We run VASP with PBE on Ca4LiGaAs4 (Cm) and change the strain along [001] under uniaxial stress until the volume per atom lands on 24.665 Å³, within 0.020 Å³. Here the calculations cover 0, +0.8, +1.6 and +2.4 % and no other settings.

We start at 0 % and get 24.627 Å³. Right now we are too low. Here the physics helps: stretching a crystal usually gives it more volume. That points us to +0.8 %, which gives 24.727 Å³. The results for the neighbouring settings 0 % and +0.8 % straddle 24.665 Å³, but neither comes within the tolerance. 0 % is the closer of the two and gives 24.627 Å³. Joining the two results with a straight line, we reach 24.665 Å³ at about +0.30 %.